## Worked example: the biaxial strain in its plane at which CoCl2 (single layer) reaches a given band gap

For CoCl2 (single layer) we seek the biaxial strain in its plane that brings its band gap to 2.453 eV, allowing a tolerance of 0.007 eV. The calculations are run with LDA (VWN)+U in FLEUR MaX-R8.1. It should be borne in mind that the atomic positions and cell shapes come from a prior relaxation with PBE. We are restricted to the settings 0, +1.2, +2.4 and +3.6 %, since runs are possible at these and at no others.

The first run, at 0 %, gives 2.410 eV. With the first run made at a limit of the range and its value too low, settings on only one side are left for consideration. +1.2 % is selected next. The result is 2.456 eV. The value is now close enough to 2.453 eV, and no further runs are needed.